This search looked for the strain along [010] under uniaxial stress that gave TaNb2Al7Ni2 (Cm) a volume per atom of 15.094 Å³, within 0.030 Å³. The volume per atom was calculated with PET-OMat-S, using UPET 0.3.1. Runs were possible only at the settings -3, -1.5, 0, +1.5 and +3 %, so the calculations were limited to these values.

The first setting tried was 0 %, and the result was 15.242 Å³. At this point the value was too high. From physics, stretching a crystal usually gives it more volume. Following this, -3 % was run next and gave 14.960 Å³. The last two runs, joined by a straight line, pointed to about -1.6 %. Since the nearest available setting was -1.5 %, the run was made there. It gave 15.105 Å³. This met the target of 15.094 Å³ within the tolerance, so the search was complete.